# Memo: biaxial strain in the (0001) plane needed to reach a target strain normal to the plane for YSc2In2N5 (R3m)

Target: a strain normal to the plane of -1.58 % for YSc2In2N5 (R3m), within 0.20 %. The setting varied is biaxial strain in the (0001) plane, and the strain normal to the plane is calculated with PBE using VASP. Only the following settings can be checked: -3, -1.5, +1.5 and +3 %.

Run 1 was made at -1.5 % and gave 0.79 %. The value so far is too high. Since a crystal that is stretched in a plane usually gets thinner across it, the next run moves to +3 %, which gives -1.55 %. The result meets the target (-1.58 %) within tolerance. Search complete.